## Searching crystals that contain manganese for a target formation energy

Below, 9 crystals that contain manganese are examined one at a time until one has a formation energy within 0.030 eV/atom of −0.756 eV/atom. Each formation energy is calculated with PBE in VASP 6.6.1. The table below lists the mean nearest-neighbour distance of each candidate, taken from earlier calculations.

```
candidate            mean nearest-neighbour distance (Å)
LiMn2S4 (spinel)                                   2.342
MnNi5Pd6 (P4/mmm)                                  2.636
NdMn6Ge6 (P6/mmm)                                  2.552
MnSn (P4/mmm)                                      2.940
Mn4ZnCdS8 (F-43m)                                  2.352
Mn2NiAuBi2 (R3m)                                   2.662
Li2MnCr3O8 (P6_3mc)                                1.910
Mn2NiCuSb2 (R3m)                                   2.571
MnAl4CoNi4 (P4mm)                                  2.493
```

Among crystals that contain manganese, a larger mean nearest-neighbour distance has mostly gone with a higher formation energy in earlier results. We use this to pick the next candidate.

The search begins with NdMn6Ge6, and the result is −0.278 eV/atom. The result lies above the target, so the search moves to a smaller mean nearest-neighbour distance. Mn4ZnCdS8, at 2.352 Å, gives −0.553 eV/atom. Since the result exceeds the target, the next choice is LiMn2S4, whose mean nearest-neighbour distance of 2.342 Å is smaller. It yields −0.754 eV/atom. This crystal is the one the search was for. It took three runs to find it.